Choice of biaxial strain in the (111) plane to reach a specified density for Ti2FeS4 (spinel)

For Ti2FeS4 (spinel), the biaxial strain in the (111) plane is sought at which the density equals 3.92 g/cm³ within 0.01 g/cm³. The search uses PBEsol as implemented in GPAW. The set of permitted settings is limited to -1.5, 0, +1.5 and +3 %, and any run must use one of these.

Run one is made at +3 % and gives 3.75 g/cm³. The value so far is too low. Since stretching a crystal usually lowers its density, the next setting lies on the side this indicates, and +1.5 % gives 3.80 g/cm³.

Fitting a straight line to the last two results puts the target at roughly −2.1 %. The closest setting that can be used is −1.5 %, and it gives 3.92 g/cm³. This falls within tolerance, so the search is complete after three runs.